**Crystal selection by formation energy among crystals of three elements**

Among 16 crystals of three elements, a crystal with a formation energy of −0.7997 eV/atom (tolerance 0.1000 eV/atom) is sought. Each candidate is calculated separately with HSE06 in the unnamed plane-wave code.

For each candidate, the mean nearest-neighbour distance from earlier calculations is as follows.

```
candidate              mean nearest-neighbour distance (Å)
NbAl5Ni2 (I4/mmm)                                     2.48
AlWSe4 (C2/m)                                         2.44
Ca2Cr2O5 (P4/mmm)                                     2.05
Gd2BiO2 (I4/mmm)                                      2.52
Al5InP6 (C222)                                        2.39
TiVO4 (Pmn2_1)                                        1.86
ZrTa3C4 (Pmmm)                                        2.23
InCuPd2 (I4/mmm)                                      2.74
CdPbO3 (R-3)                                          2.15
TiAlCo2 (P4/mmm)                                      2.49
InAuPd2 (P4/mmm)                                      2.84
Ti2NbGe6 (C222)                                       2.65
InRu2Pb3 (Fmmm)                                       2.82
ZrRuSi (P-62m)                                        2.57
HgZnTe2 (I-42d)                                       2.71
Zn2CdSe3 (I2_12_12_1)                                 2.53
```

Earlier results for crystals of three elements show that those with a larger mean nearest-neighbour distance mostly have a higher formation energy. This guides the choice of candidates.

Starting with TiAlCo2, the calculation yields a formation energy of −0.2948 eV/atom. Since the value exceeds the target, the search moves to a smaller mean nearest-neighbour distance. Al5InP6, at 2.39 Å, gives −0.6633 eV/atom. To lower the result, ZrTa3C4 is chosen, whose mean nearest-neighbour distance is smaller (2.23 Å). Its value is −0.8280 eV/atom. ZrTa3C4 meets the target with −0.8280 eV/atom. The search required three runs.